# Finding the share of Pd replaced by Ru that gives Pd (fcc) a chosen bulk modulus

The question: at which share of Pd replaced by Ru does the bulk modulus of Pd (fcc) reach 209 GPa, within 6 GPa? Calculations with PET-OMAD-S in UPET answer it. Runs are available only at 0, 25, 50, 75 and 100 %.

First run: at 100 %, the result is 327 GPa. The first run used an extreme setting. Its value is too high. Only settings on one side remain. The next run uses 50 %. It gives 262 GPa. By a linear estimate, the target lies at about 9 %. The nearest setting available is 0 %, which yields 206 GPa. The result is close enough to 209 GPa. The search is complete after three runs.